At which biaxial strain in the (10-10) plane does the mean nearest-neighbour distance of MgZn4O5 (R3m) come to 1.9662 Å, within 0.0010 Å? I tried to answer this with PBEsol calculations in VASP 6.6.1. I could only run the calculations at -2, -1, 0, +1 and +2 %, so the answer has to come from those settings.

The first calculation, at 0 %, comes out at 1.9719 Å. So far the value was too high. It is well established that stretching a crystal usually moves its atoms apart, so the next setting to try was -1 %, and it gave 1.9658 Å. That result lies within the tolerance, so two runs were all it took. Between the runs, an interpolation puts the exact value of 1.9662 Å at roughly -0.93 %.